# The share of Ge replaced by Si at which Ge3SnO8 (C2/m) attains a given formation energy

For Ge3SnO8 (C2/m), the aim is a formation energy of -2.2732 eV/atom, within 0.0300 eV/atom, by adjusting the share of Ge replaced by Si. Each run is calculated with PBE in VASP 6.6.1. Runs could be performed at 0, 33.3, 66.7 and 100 % and at no other settings.

At 66.7 %, the first run yields -2.0457 eV/atom. The value is too high, but one run cannot show the direction. A second run at 33.3 % gives -1.8087 eV/atom. A linear estimate from the last two runs puts the target near 99 %. The closest setting available is 100 %, which gives -2.2759 eV/atom. This lies within the tolerance, and the search ends after three runs.

In order of execution, the runs are as follows.

```
share replaced (%)  formation energy (eV/atom)
66.7                                   -2.0457
33.3                                   -1.8087
100                                    -2.2759
```